Screening crystals that contain silicon for a given mean nearest-neighbour distance

This section searches 8 crystals that contain silicon for one with a mean nearest-neighbour distance of 1.8293 Å within 0.0300 Å. Each candidate's mean nearest-neighbour distance is calculated in turn with PBEsol, using VASP 6.6.1. The candidates, with their previously known mean atomic masses, are these:

| candidate | structure | mean atomic mass (u) |
|---|---|---|
| Al3CoNi4Si2 | Amm2 | 43.1 |
| WSiGe | Cm | 94.9 |
| HfSi2O6 | C2 | 36.7 |
| Ni5PtSi3 | Amm2 | 63.6 |
| MgSiGeSnN4 | Cm | 37.5 |
| Hf3Nb2SiN6 | P-3m1 | 69.5 |
| KAlSiO4 | P6_3 | 22.6 |
| SiGeSn2Pb2 | P3m1 | 125.4 |

The choice is guided by earlier results for crystals that contain silicon, in which a higher mean atomic mass usually accompanies a larger mean nearest-neighbour distance.

Starting with WSiGe gives a mean nearest-neighbour distance of 2.6202 Å. The result lies above the target. The next choice, KAlSiO4, has a lower mean atomic mass of 22.6 u and gives 1.8318 Å. This meets the target of 1.8293 Å to within tolerance, and the search among the crystals ends.